# Finding the share of Os replaced by Ru that gives AlOs (CsCl type) the wanted mean nearest-neighbour distance

My target is a mean nearest-neighbour distance of 2.591 Å for AlOs (CsCl type), with a tolerance of 0.001 Å. I vary the share of Os replaced by Ru and calculate each setting with PET-OMAD-S in UPET 0.3.1. For this question I am limited to the settings 0, 25, 50, 75 and 100 %, and I cannot place runs between them.

I started at 50 %, which gives 2.584 Å.
The value is too low so far. With only one point the direction is unknown, so next I calculated at 0 % and got 2.591 Å.
That is close enough to the target of 2.591 Å, and the search ends here.